At which pressure the lattice parameter c of GaN (wurtzite) comes to 5.140 Å, within 0.004 Å, is settled here by calculations with Tersoff in LAMMPS 22 Jul 2025. Within this work, runs are possible at 0, 3, 6, 9 and 12 GPa and at no other settings.

A first run is made at 0 GPa and gives 5.194 Å.

It is known that pressure usually shortens the lattice parameters. With the present value too high, the next run therefore uses 3 GPa, which yields 5.170 Å.

Linear estimation from the last two runs gives about 6.8 GPa. Of the available settings, 6 GPa lies nearest, and it yields 5.148 Å.

The direction was right but the step too small, so the run continues further at 9 GPa, which yields 5.126 Å.

Between the neighbouring settings 6 GPa and 9 GPa, the results bracket the target of 5.140 Å without either falling inside the tolerance. The search therefore finds no suitable setting. Closest is 6 GPa, which gives 5.148 Å, and a straight line between the two results meets the target at about 7.1 GPa.